The question addressed here is at which biaxial strain in the (010) plane the volume per atom of NbMo3S8 (Imm2) reaches 17.58 Å³, within 0.04 Å³. It is answered by PBE+D3(BJ) calculations in the unnamed code. Only the settings 0, +0.8, +1.6 and +2.4 % are accessible to the calculations.

At +2.4 %, the first calculation yields 18.28 Å³. The current value is too high. It is known that stretching a crystal usually gives it more volume. The search therefore moves to +1.6 %, which yields 18.03 Å³.

From a linear estimate based on the last two runs, the target lies at about +0.16 %. The next run is therefore made at 0 %, the nearest available setting, and gives 17.55 Å³. With this result inside the tolerance, the search ends.